## Target mean nearest-neighbour distance within crystals that contain germanium

Goal: find which of 15 crystals that contain germanium has a mean nearest-neighbour distance of 1.78 Å, within 0.03 Å. We calculate the mean nearest-neighbour distance one candidate at a time with TM in VASP. The mean atomic mass of each candidate is already known:

```
candidate	structure	mean atomic mass (u)
WSiGe	F222	94.9
TiGe	NiAs type	60.2
PtSiGe	half-Heusler	98.6
In2Ge2O7	C2/m	44.3
GeO2	Pbcn	34.9
Mo6Si2Ge	P-62m	78.3
Zr2SiGeO8	I-4m2	34.3
GeO2	P3_121	34.9
SiGe3	P3m1	61.5
TiSiGe	F222	49.5
Si4Ge3C	P-43m	42.8
CaCo2Ge2	I4/mmm	60.6
W6Si2Ge	P-62m	136.9
Si2GeC	P-4m2	35.2
Ta6Si2Ge	P-62m	134.9
```

Among crystals that contain germanium, a higher mean atomic mass mostly goes with a larger mean nearest-neighbour distance in earlier results. We use that to guide the choice.

First candidate: TiSiGe, with a mean nearest-neighbour distance of 2.57 Å.

The last result is above the target, so the search moves to a lower mean atomic mass. Zr2SiGeO8, with 34.3 u, gives 1.77 Å.

That settles it: this is the crystal we were looking for.